### Going through crystals that contain aluminium for one with the wanted effective hole mass

Looking for an effective hole mass of 0.474 mₑ within 0.060 mₑ among 11 crystals that contain aluminium, calculating one candidate at a time with r2SCAN in the unnamed plane-wave code. Each candidate's band gap is known from previous calculations and listed below.

\begin{tabular}{lrr}
\hline
candidate & structure & band gap (eV) \\
\hline
Al6SbAs5 & P3m1 & 0.87 \\
Y3AlInN5 & Imm2 & 1.35 \\
ZrAl2O5 & Cmcm & 5.34 \\
YScAlN3 & C2/c & 0.96 \\
Al2GaIn3N6 & C2/m & 1.89 \\
ScAl2B2N5 & R3m & 2.76 \\
Al3BAs2P2 & Fmm2 & 1.28 \\
LiAlO2 & R-3m & 7.47 \\
Sc4AlBN6 & P3m1 & 2.18 \\
AlGaO3 & R3c & 4.81 \\
Al2SbAs & P-4m2 & 1.08 \\
\hline
\end{tabular}

The choice is guided by earlier results for crystals that contain aluminium, where a larger band gap mostly came with a larger effective hole mass.

ScAl2B2N5 goes first and gives 0.742 mₑ. Since the value exceeds the target, the next candidate is Sc4AlBN6, whose band gap is smaller at 2.18 eV. Its result is 4.692 mₑ. Not what the rule of thumb predicted: Sc4AlBN6 is further off. Band gap isn't everything here. On to the next. Since the value exceeds the target, the next candidate is YScAlN3, whose band gap is smaller at 0.96 eV. Its result is 0.436 mₑ. This one fits 0.474 mₑ within the tolerance, so the search ends here after three runs.